**Tuning the mean nearest-neighbour distance of PtS (P4_2/mmc) through the pressure**

This page records a search for the pressure that gives PtS (P4_2/mmc) a mean nearest-neighbour distance of 2.279 Å, within 0.002 Å. All runs were made with PBEsol in Quantum ESPRESSO 7.5. Only the settings 0, 3, 6 and 12 GPa can be used for the runs.

At 0 GPa, a value of 2.305 Å is found in the first run.

It is known that pressure usually brings the atoms closer together. With the current value too high, the search was therefore moved to 3 GPa, which gave 2.292 Å.

A straight line through the last two runs reaches the target at about 6.0 GPa. The nearest available setting, 6 GPa, gives 2.280 Å.

Since the tolerance is satisfied, the search stops at this point, after three runs.